Setting the volume per atom of PtRu7 (Fmm2) through adjustment of the strain along [010] under uniaxial stress

Using tblite with GFN1-xTB, a series of runs is made to locate the strain along [010] under uniaxial stress at which the volume per atom of PtRu7 (Fmm2) matches 14.585 Å³ to within 0.020 Å³. The available runs are restricted to -2, -1, 0, +1 and +2 %.

At 0 %, the starting point, the result is 14.510 Å³.

The value so far is too low. Since stretching a crystal usually gives it more volume, the next setting lies on the side this indicates, and +1 % gives 14.593 Å³.

This falls within tolerance, so the search is complete after two runs.